### Finding the biaxial strain in its plane that gives CoIrCl6 (single layer) its wanted minimum direct gap

This search asks at which biaxial strain in its plane CoIrCl6 (single layer) reaches a minimum direct gap of 2.13 eV, within 0.01 eV. VASP with HSE03 supplies the values. PBE provides the relaxed crystal structures that these calculations start from. Only the settings 0, +0.75, +1.5 and +2.25 % are available for a run, and the search stays within them.

The search begins at +0.75 %, which gives 2.20 eV. This is too high, and a single run does not show which way to go. A second run at +1.5 % gives 2.17 eV. Drawing a straight line through the last two results, we expect the target at about +2.50 %. The closest setting we can use is +2.25 %, which yields 2.13 eV. This lies within the tolerance, so the search stops after three runs.

We now gather the runs described so far into one table, keeping the order in which they are carried out.

```
strain (%)	minimum direct gap (eV)
0.75	2.20
1.5	2.17
2.25	2.13
```